Which of 11 crystals that contain tin attains a density of 4.44 g/cm³, within a tolerance of 0.10 g/cm³? Candidates are calculated in turn, at the PBEsol level in VASP.

The mean atomic mass is already known for every candidate and is listed in the following table.

| candidate | structure | mean atomic mass (u) |
|---|---|---|
| SrCaSn2Se6 | Fm-3m | 84 |
| Sn2CO6 | C2 | 38 |
| ZnCdSnPbAs4 | I-4 | 100 |
| SrGaSnH | P3m1 | 69 |
| Si7Ge3Sn2 | Cm | 54 |
| LaPdSn | P-62m | 121 |
| CaGe2Sn2 | P-3m1 | 85 |
| MgZnGeSnO6 | R3 | 38 |
| SnSb | Pmna | 120 |
| Si2GeSn5 | I-42m | 90 |
| ZnHgSnTe3 | Cm | 128 |

The choice is guided by earlier results for crystals that contain tin, in which the density is mostly higher where the mean atomic mass is higher.

The first candidate is CaGe2Sn2, whose density comes out at 5.52 g/cm³.

Being too high, the result points towards a lower mean atomic mass. The choice falls on Si7Ge3Sn2 (54 u), which gives 3.99 g/cm³.

On a linear estimate from the last two results, the target corresponds to a mean atomic mass of roughly 63 u. The closest remaining candidate is SrGaSnH, at 69 u, which yields 5.40 g/cm³.

No crystal meeting the target of 4.44 g/cm³ was found. On the basis of the results and of the rule by which candidates were chosen, its mean atomic mass ought to lie between 54 u and 69 u. None of the untried candidates falls there, and the closest result, that of Si7Ge3Sn2, was 3.99 g/cm³.